**Screening arsenic-doped crystals by substitution energy**

One at a time, 11 arsenic-doped crystals are calculated with r2SCAN+D3(BJ) in VASP 6.6.1 until one has a substitution energy of 1.53 eV, within 0.06 eV.

The change in volume per atom of every candidate is already known from earlier calculations. The values are these.

| candidate | crystal structure | defect | change in volume (%) |
|---|---|---|---|
| PtSnS4 | P-3m1 | As-doped, cell of 24 atoms | -1.069 |
| WMoSe2S2 | P3m1 | As-doped, cell of 24 atoms | -0.766 |
| Sn2SeS3 | P3m1 | As-doped, cell of 24 atoms | -0.101 |
| ZrHf2S6 | P-3m1 | As-doped, cell of 36 atoms | -0.265 |
| InSbTe2Se | R3m | As-doped, cell of 35 atoms | -0.849 |
| SbI3 | R-3 | As-doped, cell of 32 atoms | -1.193 |
| Mo2TeSe2S | P3m1 | As-doped, cell of 36 atoms | -1.104 |
| W4SeS7 | P3m1 | As-doped, cell of 36 atoms | -0.103 |
| Sb4Te5Se | R3m | As-doped, cell of 40 atoms | -1.432 |
| HfTaSe4 | P-3m1 | As-doped, cell of 24 atoms | -1.155 |
| Sb2S3 | C2/m | As-doped, cell of 30 atoms | -2.466 |

Earlier results for arsenic-doped crystals show that those with a larger change in volume per atom mostly have a higher substitution energy. This guides the choice here, though the rule is drawn from arsenic-doped crystals only.

As-doped Sn2SeS3 is calculated first and gives 1.78 eV. Since the value is too high, As-doped ZrHf2S6 is chosen for its smaller change in volume per atom of -0.265 %. Its result is 3.02 eV. For As-doped ZrHf2S6, the result moved away from the target rather than towards it. Change in volume per atom is therefore not the whole story. The search continues. Since the value is too high, As-doped Sb4Te5Se is chosen for its smaller change in volume per atom of -1.432 %. Its result is 0.77 eV. Linear estimate from the last two results: a change in volume per atom of about -1.038 %. The closest remaining candidate is As-doped PtSnS4, at -1.069 %. It gives 1.01 eV. Since the value is too low, As-doped WMoSe2S2 is chosen for its larger change in volume per atom of -0.766 %. Its result is 1.51 eV. The crystal matches the target of 1.53 eV, so no further crystals need checking.